Finding the right pressure for the mean nearest-neighbour distance of Ta (bcc)

In this part we want to find the pressure at which the mean nearest-neighbour distance of Ta (bcc) reaches 2.824 Å, within 0.001 Å. To answer this we ran calculations with PBEsol in GPAW. Our choice was restricted to the settings we could actually run, which were 0, 1.5, 3 and 4.5 GPa.

The first run, at 0 GPa, gives 2.844 Å. Our current value is too high. From physics we expect that pressure usually brings the atoms closer together. Following that, we chose 1.5 GPa, and it gave 2.837 Å.

The linear estimate from the last two runs is about 4.3 GPa. We used 4.5 GPa, the nearest available setting, which gives 2.824 Å. This meets the target of 2.824 Å within the tolerance, which ends the search.